**Finding the strain along [100] under uniaxial stress at which YSc3AlInN6 (Pmm2) reaches a target transverse strain**

At which strain along [100] under uniaxial stress does the transverse strain of YSc3AlInN6 (Pmm2) reach -0.182 %, within 0.040 %? This question is answered by calculations with MACE-MPA-0 in MACE. Only the settings -1.6, -0.8, +0.8 and +1.6 % can be used in the calculations.

At +1.6 %, the calculation yields -0.366 %. The value obtained so far is too low. Since a crystal that is stretched in one direction usually shrinks across it, the next run uses +0.8 %, which gives -0.188 %. This agrees with the target of -0.182 % within the tolerance, which concludes the search after two runs.